A crystal with a band gap of 3.356 eV, within 0.100 eV, was sought among 10 crystals that contain zinc. The band gap was calculated for one candidate after another with LDA in FLEUR MaX-R8.1. Structural relaxation had been carried out beforehand with r2SCAN. Below, each candidate is given with its mean atomic mass, which was known in advance.

```
candidate   structure  mean atomic mass (u)
Zn3Pt           P-6m2                    98
ZnF2         fluorite                    34
ZnCdTeSe         Pmm2                    96
Zn3P2           Pn-3m                    52
LiZnAg2        P4/mmm                    72
LiZn2Pt       Heusler                    83
CaZn3F8         Pm-3m                    32
MgZn2SeS2        P3m1                    50
ZnO2             Pa-3                    32
HfZn3AlGa2       C2/m                    77
```

The candidates were chosen with the help of earlier results for crystals that contain zinc, in which a higher mean atomic mass mostly goes together with a smaller band gap.

First, Zn3P2 was calculated, with a result of 0.000 eV.

Too low, so the search moved to a lower mean atomic mass, choosing CaZn3F8 at 32 u. It gave 3.638 eV.

The last two results, joined by a straight line, reach the target at a mean atomic mass of about 34 u. The candidate nearest to this, ZnF2 (34 u), gave 3.303 eV.

The target of 3.356 eV is met within the tolerance, so this crystal is the one that was sought.